The question is at which pressure the volume per atom of AlInO3 (P6_3/mmc) reaches 10.644 Å³, within 0.030 Å³. We answer it with PET-OMat-S+D3(BJ) calculations in UPET. For this question, the choice is limited to 0, 3, 6 and 9 GPa, since those are the only settings at which runs are possible.

Starting at 0 GPa, we obtain 11.050 Å³. At this point the result is too high. It is known that pressure lowers the volume per atom. Following that, the next run uses 3 GPa, and the value there is 10.882 Å³. A straight line through the last two runs reaches the target at about 7.2 GPa. The nearest available setting is 6 GPa, which gives 10.727 Å³. A linear estimate from the last two runs puts the target near 7.6 GPa. We run at 9 GPa, the closest available setting, and get 10.582 Å³. Neither 6 GPa nor 9 GPa gives a result within the tolerance, although the target of 10.644 Å³ falls between them and no setting lies in between. The nearer one is 9 GPa, with 10.582 Å³. Linear interpolation suggests the target would be reached at about 7.7 GPa.